Calculations with PBE+D3 in CP2K 2026.2 were used to find at which biaxial strain in the (11-20) plane the density of Ge5Sn3 (P3m1) came to 5.518 g/cm³, within 0.010 g/cm³. Only the settings -3, -2, -1 and 0 % were open to calculation.

The first run, at 0 %, gave 5.284 g/cm³. The value so far was too low. Since stretching a crystal usually lowers its density, the next run used -1 %, which gave 5.362 g/cm³. A straight line through the last two runs reached the target at about -3.0 %. The nearest available setting, -3 %, gave 5.511 g/cm³. This lay within the tolerance, and no further settings were tried.